The biaxial strain in the (001) plane at which GeSnC14 (P-4m2) reaches a target density

Which biaxial strain in the (001) plane gives GeSnC14 (P-4m2) a density of 4.790 g/cm³, within 0.007 g/cm³? We address this with PBE calculations in the unnamed plane-wave code. Calculations are available only at -1, -0.5, 0, +0.5 and +1 %.

The initial setting is 0 %. It yields 4.862 g/cm³. The result to date is too high. The next step follows from the fact that stretching a crystal usually lowers its density. Setting +1 % gives 4.788 g/cm³. The result 4.788 g/cm³ at +1 % lies within the tolerance. The search ends after two runs. Between the runs, interpolation gives about +0.973 % for exactly 4.790 g/cm³.